This entry determines the share of Ca replaced by Mg at which the electronic permittivity of CaF2 (fluorite) reaches 2.266, within 0.008, using PBEsol calculations in Quantum ESPRESSO. Runs exist for 0, 25, 50, 75 and 100 % only.

A first calculation at 0 % returns 2.318. Too high a value at the very first setting, which lies at one end of the range, leaves settings on one side only. Of these, 25 % is tried next and gives 2.299. On a straight line through the previous two results the target falls at about 68 %. Running at 75 %, the nearest setting, gives 2.228. The last two runs, joined by a straight line, point to roughly 48 %. 50 % is the closest setting available and yields 2.270. That result meets the target of 2.266 within the tolerance, so no further runs are needed.